The target is a volume per atom of 13.72 Å³, with a tolerance of 0.50 Å³. The candidates are 12 crystals of two elements. The volume per atom comes from LDA calculations in the unnamed plane-wave code, one crystal at a time. Each candidate is listed below with its mean atomic mass, which is already known.

| candidate | mean atomic mass (u) |
|---|---|
| SnSe (P4mm) | 98.8 |
| ZnS (wurtzite) | 48.7 |
| ZnSe (zinc blende) | 72.2 |
| Nb3Pb (Pm-3n) | 121.5 |
| ScAs (rock salt) | 59.9 |
| In3As (Cu3Au type) | 104.8 |
| MoS2 (R3m) | 53.4 |
| NaF (rock salt) | 21.0 |
| Al2Cu (I4/mcm) | 39.2 |
| MgO2 (Pa-3) | 18.8 |
| MgCd3 (Fm-3m) | 90.4 |
| ZnNi (CsCl type) | 62.0 |

Earlier results for crystals of two elements show that a higher mean atomic mass mostly goes with a larger volume per atom. This guides the choice of candidates.

The first candidate is MoS2. Its volume per atom comes out at 16.90 Å³.

Too high. Al2Cu is chosen next for its lower mean atomic mass of 39.2 u. The result is 14.03 Å³.

This crystal is the match. The search took two runs.